Calculations with MACE-MPA-0 in MACE, made for one candidate at a time, are to find which of 11 crystals that contain cobalt has a longitudinal speed of sound of 5.9 km/s, within 0.1 km/s. The table below lists the volume per atom of each candidate, taken from calculations made earlier.

\begin{tabular}{lrr}
\hline
candidate & structure & volume per atom (Å³) \\
\hline
CoIrSi4 & R-3m & 14.27 \\
MnCo2Ni5 & Cmmm & 11.18 \\
Fe3CoB4 & Imm2 & 7.77 \\
TiCoPtRu & Pmmm & 13.85 \\
CoSb2 & Pa-3 & 20.22 \\
Al3CoNiIr & P3m1 & 12.62 \\
Ti4CoNi3Si4 & Pm & 13.22 \\
Co3Rh & Pmm2 & 11.92 \\
Mg3CoO4 & Pm & 12.17 \\
FeCoNi2B4 & Pm & 7.86 \\
Ti2Co3Ir3 & R-3m & 13.35 \\
\hline
\end{tabular}

For crystals that contain cobalt, previous results indicate that the longitudinal speed of sound is mostly lower where the volume per atom is larger. The search uses this to select candidates. The calculation for the first candidate, Mg3CoO4, yields 7.5 km/s. The value exceeds the target, so the search moves to a larger volume per atom, taking CoIrSi4 (14.27 Å³). Its result is 5.7 km/s. By a linear estimate, a volume per atom of about 14.04 Å³ should meet the target. Among the remaining crystals, TiCoPtRu lies nearest with 13.85 Å³. Its result is 5.5 km/s. Against the rule of thumb, TiCoPtRu moved the value away from the target. The volume per atom alone does not decide the result, and the search continues. Since the value is too low, Al3CoNiIr is chosen next for its smaller volume per atom of 12.62 Å³. It yields 5.9 km/s. This crystal is therefore the one sought, and the search ends.